# Adjusting pressure to set the change in volume per atom of CoAg (R-3m)

Objective: find the pressure at which the change in volume per atom of CoAg (R-3m) reaches -4.595 % within 0.200 %. Each run is a PBEsol calculation in VASP 6.6.1. Runs are available only at the following settings: 2, 4, 6 and 8 GPa.

The initial calculation at 2 GPa yields -1.239 %.

Run 1 was made at an extreme setting, and its result was too high. The search therefore continues on one side only, with 4 GPa. Result: -2.394 %.

A straight line through the last two runs reaches the target at about 7.8 GPa. The nearest available setting is 8 GPa, which gives -4.486 %.

The result agrees with the target of -4.595 % within the tolerance. The search is complete after three runs.